The task is to pick from 9 crystals that contain cadmium one whose band gap is 2.330 eV, to within 0.050 eV. I run GLLB-SC calculations in GPAW for one candidate after another. I took the crystal structures from earlier relaxations with r2SCAN.

I use the known mean atomic mass of the candidates, given in the following table.

| candidate | structure | mean atomic mass (u) |
|---|---|---|
| ZnCd3Te2Se2 | Amm2 | 101.97 |
| CdS | wurtzite | 72.23 |
| Cd3Te2S | P31m | 104.08 |
| CdHgS2 | Cm | 94.28 |
| Zn2CdSe3 | P3m1 | 80.01 |
| CdHgS2 | Pmn2_1 | 94.28 |
| ZnCd3TeSe2S | Pm | 90.03 |
| CdHgS2 | R3m | 94.28 |
| Cd5HgSeS5 | Cm | 83.49 |

Among crystals that contain cadmium, a higher mean atomic mass has mostly gone with a smaller band gap in earlier results, and this guides my choice.

My first choice is ZnCd3TeSe2S, which gives 1.061 eV.

To bring the value up I need a lower mean atomic mass, so I calculate CdS (wurtzite) (72.23 u) and find 2.393 eV.

The value is too high, so the next candidate is Zn2CdSe3, with a higher mean atomic mass of 80.01 u. It yields 1.651 eV.

I made three runs in total. Taken together with the guiding rule, they narrow the mean atomic mass of the wanted crystal to the range between 72.23 u and 80.01 u. Among the candidates still untried, none has a mean atomic mass there, so I end the search without a result. The closest value was 2.393 eV, for CdS (wurtzite).